## Selecting from crystals that contain indium by band gap

The aim is to find, among 10 crystals that contain indium, one with a band gap of 1.424 eV (tolerance 0.100 eV). Each candidate is calculated in turn with r2SCAN+D3(BJ) in VASP. Relaxation of the structures was done earlier with PBEsol. The known mean atomic mass of each candidate:

```
candidate    structure  mean atomic mass (u)
Ga3InN4          P-43m                    48
In3Cu         P6_3/mmc                   102
GaInO3              Cm                    47
In2Ag3Au         P-6m2                   125
Ga2In3As2P3       Imm2                    73
GaInAsN            R3m                    68
In2Si2O7          C2/m                    36
AlIn3N4          Pm-3m                    53
InN          rock salt                    64
AlGa2InO6           Cm                    38
```

Following earlier results for crystals that contain indium, in which a higher mean atomic mass mostly came with a smaller band gap, the choice is made accordingly.

Starting with Ga2In3As2P3, the band gap comes out as 0.795 eV.

Since the value is too low, we pick AlIn3N4 with its lower mean atomic mass (53 u) and obtain 1.099 eV.

Below the target, hence GaInO3 next, whose mean atomic mass of 47 u is lower. Result: 1.794 eV.

A straight line through the last two results puts the target at a mean atomic mass of about 50 u. Closest among those left is Ga3InN4 (48 u), which gives 1.385 eV.

The target, 1.424 eV, is met within tolerance, so the search ends with this crystal after four runs.